### A search among crystals of four elements for a chosen longitudinal speed of sound

My question here is which of 9 crystals of four elements reaches a longitudinal speed of sound of 4.31 km/s, with a tolerance of 0.08 km/s. I answered it by calculating candidates one after another with CHGNet 0.3.0+D3(BJ) in the chgnet package.

The following table summarises the volume per atom of each candidate, taken from calculations carried out earlier.

| candidate | structure | volume per atom (Å³) |
|---|---|---|
| MgZnSeS | P3m1 | 22.6 |
| LiV4BiO12 | P-1 | 11.9 |
| KMnTlF4 | I4mm | 17.2 |
| CsKMnF4 | I4mm | 18.4 |
| Li2TaAsO6 | R3 | 10.3 |
| ZrHfW2O10 | P1 | 12.6 |
| ZrHfMo2O8 | P2/m | 10.7 |
| Sc3In3WO12 | R3 | 12.0 |
| RbKMnF4 | I4mm | 17.4 |

Earlier results for crystals of four elements show that those with a larger volume per atom mostly have a lower longitudinal speed of sound. I use this to guide the choice of the next candidate. For ZrHfMo2O8, the first candidate, I obtain 6.76 km/s. Since the value exceeds the target, the next candidate should have a larger volume per atom. I chose MgZnSeS (22.6 Å³) and obtained 4.36 km/s. MgZnSeS meets the target of 4.31 km/s with 4.36 km/s, after two runs.